# Determination of the pressure at which GaN (wurtzite) attains a given lattice parameter a

At what pressure does the lattice parameter a of GaN (wurtzite) come to 3.1541 Å? A result within 0.0040 Å is accepted, and each run is made with LDA in CP2K 2026.2. The settings at which a calculation may be performed are restricted to 0, 4, 8 and 12 GPa.

A starting value of 3.1670 Å is obtained at 0 GPa.

It is known that pressure usually shortens the lattice parameters. With the current value too high, the setting is therefore moved to 8 GPa, and 3.1277 Å is obtained.

The linear estimate from the last two runs is about 2.6 GPa. Since 4 GPa is the nearest available setting, it is chosen, and it gives 3.1466 Å.

The target 3.1541 Å lies between the results for the neighbouring settings 0 GPa and 4 GPa, but neither result falls within the tolerance. The closest is obtained with 4 GPa, namely 3.1466 Å. A straight line between the two results reaches the target at about 2.5 GPa.